Here we search for the biaxial strain in the (100) plane that gives Zr2HfTiS8 (C222) a density of 4.03 g/cm³, with a tolerance of 0.01 g/cm³, by running GFN1-xTB calculations in tblite 0.8.0. Runs are available at -1.5, 0, +1.5 and +3 % and at no other settings.

We start at 0 % and get 3.97 g/cm³. The result is too low, and stretching a crystal usually lowers its density. Following that, we choose -1.5 % for the next run and obtain 4.04 g/cm³. This lies within the tolerance, so we are done.